Here the candidates are 16 crystals that contain magnesium, and the target is a basal-plane lattice thermal conductivity at 300 K of 10.2 W/(m K) within 0.6 W/(m K). We compute it with PET-OMAD-S in UPET for one crystal at a time. Earlier calculations give the transverse speed of sound of each candidate, as listed in the table below.

```
candidate          transverse speed of sound (km/s)
Mg3ZnSn2O8 (R-3m)                              3.88
Mg2ZnCd2Te5 (R3m)                              1.62
MgZn2Te3 (P3m1)                                1.89
MgAg2SnS4 (I-42m)                              2.01
Mg3ZnGe2O8 (R-3m)                              4.38
Mg3ZnSi2O8 (R-3m)                              4.88
MgGa2GeN4 (I-4)                                4.19
MgCO3 (R-3c)                                   4.91
CaMgO2 (R-3m)                                  4.90
Mg2GaIn3O8 (R-3m)                              3.16
Ca2MgSe3 (P-3m1)                               2.89
SrMg2Sb2 (P-3m1)                               2.44
MgSnB2O6 (R-3)                                 4.41
MgSe (wurtzite)                                1.85
MgZn2S3 (P3m1)                                 2.75
MgZnCdS3 (P3m1)                                2.33
```

Earlier results for crystals that contain magnesium show that those with a higher transverse speed of sound mostly have a higher basal-plane lattice thermal conductivity at 300 K. We use this to decide which candidate to try next. The first calculation, for Mg2ZnCd2Te5, gives 4.6 W/(m K). As the value falls short of the target, the next candidate is chosen with a higher transverse speed of sound. This is MgZn2Te3 (1.89 km/s), which yields 10.6 W/(m K). The calculation for MgZn2Te3 gives 10.6 W/(m K), which meets the target of 10.2 W/(m K), after two runs.